Search over strain along [110] under uniaxial stress for a target minimum optical phonon frequency of LiHO (P4/nmm)

Which strain along [110] under uniaxial stress gives LiHO (P4/nmm) a minimum optical phonon frequency of 287.20 cm⁻¹, to within 0.20 cm⁻¹? This is determined by calculations with PBE+D3(BJ) in VASP. The available settings are -2.4, -1.6, -0.8 and 0 %, and runs at any other setting are not possible.

A first calculation at 0 % yields 289.00 cm⁻¹.

Because the first run sat at the edge of the range and its value was too high, the search can only move in one direction. −1.6 % is next and yields 286.77 cm⁻¹.

The target lies between the results at −1.6 % and 0 %, so the next run is at −0.8 %. It gives 287.72 cm⁻¹.

Between the neighbouring settings −1.6 % and −0.8 % the result passes through 287.20 cm⁻¹, yet neither is within tolerance. The nearer of the two is −1.6 %, giving 286.77 cm⁻¹. The linear estimate for the target is about −1.24 %.

All runs described above are listed below in the order in which they were made.

```
strain (%),min. optical phonon at Γ (cm⁻¹)
0,289.00
-1.6,286.77
-0.8,287.72
```